## Solving for biaxial strain in the (111) plane: the density of BN (zinc blende)

We look for the biaxial strain in the (111) plane that brings the density of BN (zinc blende) to 3.276 g/cm³ within 0.010 g/cm³, using PBE in VASP 6.6.1. The set of possible settings consists of -1.5, 0, +1.5 and +3 % and nothing in between.

We begin with −1.5 %. The result is 3.556 g/cm³.

We know that stretching a crystal usually lowers its density. With the current value too high, this points to 0 %, which yields 3.459 g/cm³.

The last two runs, joined by a straight line, reach the target near +2.8 %. The run at +3 %, the nearest setting, returns 3.276 g/cm³.

This matches the target 3.276 g/cm³ within the tolerance, so no further run is needed. The search uses three runs.